The task is to find which of 8 crystals of space group I-4 that contain sulfur comes to a Young's modulus of 33 GPa, allowing 1 GPa. The candidates are calculated with r2SCAN in the unnamed code, one at a time. The table below lists the formation energy of each candidate, taken from earlier calculations.

```
candidate,formation energy (eV/atom)
AuPS4,-0.0993
AlGaAg2S4,-0.7929
InPS4,-0.5205
Li2CdSiS4,-1.1503
ZnAg2SnS4,-0.5180
Ga2CdS4,-0.8685
BeSO4,-1.9866
GaInAg2S4,-0.6243
```

For crystals of space group I-4 that contain sulfur, previous calculations suggest that a higher formation energy usually goes together with a smaller value of the Young's modulus. The search made use of this trend.

Li2CdSiS4 is calculated first, with a result of 50 GPa. This is too high, so the next candidate has a higher formation energy: InPS4, with -0.5205 eV/atom. It gives 33 GPa. The result is within the tolerance, which means this crystal is the answer, found after two runs.